The task is to find the pressure that brings the lattice parameter a of GeSn2C (Pm) to 5.97 Å, within 0.04 Å. Each run is a PBEsol calculation in GPAW 26.7.0. Only the settings 0, 3, 6 and 12 GPa are open to us.

The first run, at 0 GPa, gives 6.30 Å. At this point the value is too high. A known fact helps here: pressure usually shortens the lattice parameters. It points the search toward 6 GPa. The value for 6 GPa is 6.08 Å. The value moved toward the target but did not reach it. We continue to 12 GPa, which gives 5.89 Å. No available setting meets the target of 5.97 Å. The neighbours 6 GPa and 12 GPa bracket it. Both results miss by more than the tolerance. The nearer one is 12 GPa, at 5.89 Å. Between the two, a straight line crosses the target near 9.5 GPa.